The task is to find the biaxial strain in the (001) plane at which the density of SiGeSn2 (Pmm2) reaches 5.030 g/cm³, within 0.007 g/cm³. Calculations with GFN1-xTB in tblite 0.8.0 answer this. Calculations are available only at -1.5, 0, +1.5 and +3 %.

A first calculation at 0 % yields 5.081 g/cm³.

A result that is too high calls for a change of setting. The change is chosen because stretching a crystal usually lowers its density. +3 % is taken next. It yields 5.001 g/cm³.

The last two runs define a straight line. It meets the target at about +1.9 %. The next run is at +1.5 %, the nearest available setting, and gives 5.035 g/cm³.

The tolerance is met. The search took three runs in total.